Screening crystals of space group R3m by elastic constant C33

This search asks which of 11 crystals of space group R3m has an elastic constant C33 of 38.2 GPa to within 7.0 GPa. Candidates are calculated one by one with PBE, using the unnamed plane-wave code.

For each candidate the volume per atom is already known from earlier calculations:

| candidate | volume per atom (Å³) |
|---|---|
| Al2GaIn2P5 | 23.0 |
| V2MnCoBi2 | 17.7 |
| ZnPb3Se3S | 32.6 |
| Si9Ge5 | 21.5 |
| Pb4TeSe3 | 32.0 |
| VAu3Se3S | 27.3 |
| Al4P3N | 18.2 |
| MgSnN2 | 14.5 |
| TaAlWC | 14.2 |
| Al4In4SbAs3P4 | 25.7 |
| GaInP2 | 23.6 |

In earlier results for crystals of space group R3m, a larger volume per atom usually came with a lower elastic constant C33. The search makes use of this.

1. The first candidate is Al4In4SbAs3P4, and its elastic constant C33 comes out as 118.3 GPa.
2. This is too high, so we go to a crystal with a larger volume per atom: Pb4TeSe3, whose volume per atom is 32.0 Å³. It gives 35.9 GPa.

The search ends here, since this crystal is the one sought.